We want the biaxial strain in the plane normal to [001] at which CdSe (wurtzite) has a pressure of -0.3 GPa. A deviation of up to 0.1 GPa is acceptable. The calculations use PBEsol in the unnamed code. Only the settings +0.6, +1.2, +1.8 and +2.4 % are available for the calculations.

A first calculation at +1.8 % yields -1.0 GPa.

Physics helps here: stretching a crystal lowers the pressure in it. The current value is too low. So we move to +0.6 %. Its result is -0.3 GPa.

The tolerance is met. The search took two runs.